Search over strain along [001] under uniaxial stress for a set band gap of Ba3HfTi2O9 (P4mm)

Search for the strain along [001] under uniaxial stress that brings the band gap of Ba3HfTi2O9 (P4mm) to 2.933 eV, within 0.010 eV, using r2SCANh calculations in the unnamed plane-wave code. Before these runs the structures were relaxed with a different method, PBE. Only -3, -2, -1 and 0 % can be run, and nothing else is available.

Run 1, at 0 %, gives 2.970 eV. An end setting was used first and its value is too high. Only one side is left to search, and -2 % comes next, with 2.895 eV. A straight line through the last two runs reaches the target at about -1.0 %. Nearest available setting is -1 %, which gives 2.959 eV. Search ended without a match. The target (2.933 eV) falls between the results for -2 % and -1 %, which are adjacent settings, yet both are outside tolerance. -1 % comes nearest with 2.959 eV. Linear interpolation puts the target at roughly -1.4 %.